We look for the share of Cs replaced by Rb at which Cs4Au7Sn2 (R-3m) has a density of 8.20 g/cm³, within 0.03 g/cm³. The runs use PBEsol in CP2K. Only the following settings are available for calculation: 0, 25, 50, 75 and 100 %.

The search begins at 50 %, where the value is 8.47 g/cm³.

Too high. To find the direction, a second run follows at 100 %, with the result 8.20 g/cm³. This meets the target 8.20 g/cm³ within the tolerance. The search ends, having taken two runs.